My question here is which of 12 crystals of four elements reaches a band gap of 0.79 eV, with a tolerance of 0.10 eV. I answered it by calculating candidates one after another with PBE in CP2K 2026.2. The geometries come from an earlier relaxation with PBEsol. To guide the search, I use the mean atomic mass, which is known for all candidates and given below.

```
candidate,structure,mean atomic mass (u)
Lu2NbVO8,I-4,52
MnGa4FeO8,F-43m,37
Zn3HgTe3S,P3m1,101
Sc2TiSiO7,Cm,25
Zr2HfTiN2,Amm2,73
Sr2ZrRuO6,Amm2,46
MgZnSi2N4,Pc,25
Al6Sb3As2P,P3m1,59
LaTaSi2O8,I-4m2,42
K2NbVO6,Pm,32
Hf2TiNiSi8,Pm,57
Al2InB5N8,I-4m2,21
```

For crystals of four elements, previous results indicate that the band gap is mostly smaller when the mean atomic mass is higher. This tells me which candidate to take next.

The search starts with Al6Sb3As2P. Its band gap is 0.49 eV. Since the value falls short of the target, the next candidate should have a lower mean atomic mass. I chose Hf2TiNiSi8 (57 u) and obtained 0.00 eV. The result for Hf2TiNiSi8 moved away from the target, contrary to the rule of thumb, so the mean atomic mass is evidently not all that matters. I continue the search nonetheless. Since the value falls short of the target, the next candidate should have a lower mean atomic mass. I chose Sr2ZrRuO6 (46 u) and obtained 0.00 eV. Too low. The next choice is therefore MnGa4FeO8, with a lower mean atomic mass of 37 u. Its result is 0.00 eV. As the value is too low, I went on to Sc2TiSiO7, whose mean atomic mass of 25 u is lower. The calculation gives 4.10 eV. A linear estimate from the last two results places the target near a mean atomic mass of 35 u. The closest remaining candidate is K2NbVO6 (32 u), which gives 0.82 eV. That matches the target of 0.79 eV, and the search among the crystals is complete.